### Pressure as a control on the density of MgZnGeSb2 (P-6m2)

This exercise finds the pressure giving MgZnGeSb2 (P-6m2) a density of 5.39 g/cm³, within 0.01 g/cm³. All runs are PBEsol calculations in VASP. The choice of settings is limited to 0, 0.5, 1 and 1.5 GPa.

We start at 0.5 GPa and obtain 5.29 g/cm³. It is known that pressure raises the density. The value so far is too low, so the next run uses 1 GPa, with a result of 5.34 g/cm³. A straight line through the last two runs reaches the target at about 1.50 GPa. The nearest available setting is 1.5 GPa, which gives 5.39 g/cm³. The deviation from the target of 5.39 g/cm³ is within the tolerance, so no further runs are needed.